## Determination of the isotropic strain that yields a prescribed volume per atom in HfSi (Pnma)

At which isotropic strain does the volume per atom of HfSi (Pnma) come to 16.3 Å³, within 0.1 Å³? This is determined below with PBEsol in the unnamed plane-wave code. The settings considered here are restricted to -2.7, -0.83, 0 and +0.2 %.

The search is begun at +0.2 %, where 16.8 Å³ is found.

It is known that a stretched lattice has more volume per atom. With the current value too high, the calculation was therefore repeated at −0.83 %, which yielded 16.3 Å³. This lies within the tolerance, and the search was concluded after two runs.